Which of 15 crystals of space group Pmm2 has a density of 7.185 g/cm³, within 0.300 g/cm³? The density is calculated with PET-OMAD-S in UPET 0.3.1, one candidate at a time.

The table gives the mean atomic mass of every candidate, already known before the search.

| candidate | mean atomic mass (u) |
|---|---|
| AlIn3Sb2N2 | 80.37 |
| Al2In2P3N | 48.82 |
| Pb4Se3S | 137.22 |
| Cd2Hg2Te2SeS | 124.03 |
| SnPbSe2 | 120.96 |
| GaInSbAs | 95.31 |
| Ga4As3P | 66.83 |
| HfSi3Ge3C | 61.58 |
| Al2In4As3P3 | 69.24 |
| NbW3Si4 | 94.60 |
| Ta2SiGe | 115.65 |
| GaInBiAs | 117.11 |
| Ti3TaSi8 | 45.77 |
| Al8SbAs6P | 51.13 |
| Cu6GeSn | 71.58 |

Earlier results for crystals of space group Pmm2 show that those with a higher mean atomic mass mostly have a higher density. Used this to choose the next candidate. The first crystal calculated is Pb4Se3S, giving 8.201 g/cm³. That is above the target. Moved to a lower mean atomic mass with SnPbSe2, at 120.96 u. Result: 7.298 g/cm³. Match found: this is the crystal that was looked for. Search closed.